Among 15 crystals that contain arsenic, I look for one with a bulk modulus of 81 GPa, allowing 2 GPa either way. Each candidate is calculated separately with PET-OMat-S+D3(BJ) in UPET. From earlier calculations I already know the formation energy of each candidate:

| candidate | formation energy (eV/atom) |
|---|---|
| Ga4InAs2P3 (P1) | -0.314 |
| Al2SbAs (P3m1) | -0.193 |
| As2Se3S11 (P-1) | 0.151 |
| AsPTeSe2 (Cm) | -0.020 |
| As4Se3S3 (Cm) | -0.157 |
| Cd2AsBr (R3m) | -0.332 |
| Al5As2P3 (R3m) | -0.502 |
| Mg2Ge2SbAs3 (C2) | -0.146 |
| Al4SbAs3 (P-43m) | -0.297 |
| As2Te2Se (R-3m) | -0.073 |
| Al2B2AsPN2 (P-6m2) | -0.310 |
| In3AsP2 (Imm2) | -0.177 |
| Al2AsP (Cm) | -0.491 |
| AlIn4As5 (I-4m2) | -0.205 |
| Al4In8SbAsP10 (Cm) | -0.266 |

Earlier results on crystals that contain arsenic link a higher formation energy to a lower bulk modulus in most cases, and I rely on that when picking candidates. I begin the search with As4Se3S3 and obtain a bulk modulus of 30 GPa. The result lies below the target. Next I take Al5As2P3, with a lower formation energy of -0.502 eV/atom, and obtain 82 GPa. With this crystal I have found the one with 81 GPa, after two runs in all.